Which of 9 crystals that contain magnesium has a formation energy of 0.1815 eV/atom, within 0.0400 eV/atom? The formation energy is calculated for one candidate at a time with PBE in VASP 6.6.1. The table lists the mean nearest-neighbour distance of each candidate, taken from earlier calculations.

| candidate | structure | mean nearest-neighbour distance (Å) |
|---|---|---|
| MgZnCl4 | I4_1/amd | 2.74 |
| Mg2ZrTiO6 | Fm-3m | 2.12 |
| Mg2Sn2TeSe2S | Pmmm | 2.87 |
| LiMg3Ag4 | Im-3m | 2.86 |
| MgHf2Nb | Pmm2 | 3.02 |
| Mg14ZnIn | Amm2 | 3.10 |
| LiMg2Ag | Heusler | 2.89 |
| MgZnIn4S8 | F-43m | 2.50 |
| Mg2CdSn2S5 | I4/mmm | 2.65 |

In earlier results on crystals that contain magnesium, the formation energy was mostly higher for those with a larger mean nearest-neighbour distance. This trend guides the choice. We begin with LiMg3Ag4. Its formation energy comes out as −0.2489 eV/atom. Since the value falls short of the target, we pick MgHf2Nb, with a larger mean nearest-neighbour distance of 3.02 Å. Its result is 0.1825 eV/atom. This crystal is the one that was looked for, so the search ends after two runs.